**Searching films with (001) faces for a chosen surface energy**

The aim was to find, among 13 films with (001) faces, one whose surface energy is 1.911 J/m² to within 0.040 J/m², calculating candidates one after another with rigid-ion Morse in LAMMPS. Earlier calculations give the mean nearest-neighbour distance of each candidate, listed below.

```
candidate      crystal structure    film  mean nearest-neighbour distance (Å)
MgTi2O5(001)                Cmcm   5.1 Å                                 1.82
MgO(001)               rock salt  12.7 Å                                 2.12
Mg4Zn3O7(001)               C2/m  13.4 Å                                 2.05
MgGeO3(001)                 C2/m   5.7 Å                                 1.75
CoO(001)               rock salt  12.5 Å                                 2.12
SnO2(001)                   Pbcn   5.3 Å                                 1.98
ZnSn2O5(001)                Cmcm  15.4 Å                                 1.97
SiO2(001)                 rutile   6.7 Å                                 1.63
MgTiO3(001)                 C2/m  17.8 Å                                 1.89
CaO(001)               rock salt  19.4 Å                                 2.39
GdScO3(001)                 Pnma  10.9 Å                                 2.13
Al2O3(001)                  C2/m   5.4 Å                                 1.70
MgZnO2(001)             I4_1/amd   6.4 Å                                 2.09
```

Earlier results for films with (001) faces show that those with a larger mean nearest-neighbour distance mostly have a lower surface energy, which guides the choice among these candidates.

1. The first candidate is SiO2(001), whose surface energy comes out as 2.597 J/m².
2. This is too high, so we turned to a crystal with a larger mean nearest-neighbour distance: MgTiO3(001), whose mean nearest-neighbour distance is 1.89 Å, gives 1.023 J/m².
3. The last two results, taken on a straight line, call for a mean nearest-neighbour distance near 1.74 Å, and the best match remaining, MgGeO3(001) with 1.75 Å, gives 1.104 J/m².
4. The value is below the target, and the next candidate therefore has a smaller mean nearest-neighbour distance. For Al2O3(001), with 1.70 Å, the result is 1.908 J/m².

With this the target of 1.911 J/m² is met within the tolerance, and this crystal is the answer.